Our question concerns SiGe2Sn (I-42d): for which biaxial strain in the (001) plane is its volume per atom equal to 24.8 Å³, within a tolerance of 0.1 Å³? We answer it by calculation, using VASP with PBE. The available settings are limited to -3, -2, -1 and 0 %, and the answer must be sought among these.

We begin at 0 % and obtain 25.7 Å³. Our result is too high, and we use what is known to decide the next step. As stretching a crystal usually gives it more volume, the appropriate setting is -1 %. With it we obtain 25.4 Å³. A linear estimate from the last two runs places the target near -3.0 %. The closest setting we can use is -3 %, and there the result is 24.7 Å³. The value agrees with the target of 24.8 Å³ within the tolerance, which concludes the search after three runs.